The task is to find the biaxial strain in the (001) plane at which Ba2HfSe2S2 (I4/mmm) has a maximum zone-centre phonon frequency without LO shift of 290.8 cm⁻¹, within 4.0 cm⁻¹. The calculations use rVV10+SOC in the unnamed code. Results can be obtained at -1.2, 0, +1.2 and +2.4 % only.

The first run is at 0 % and gives 339.7 cm⁻¹. The value is too high. A single run gives no direction, so the next try is at +2.4 %. The result is 291.4 cm⁻¹. This is within the tolerance of the target. The search ends with two runs in total.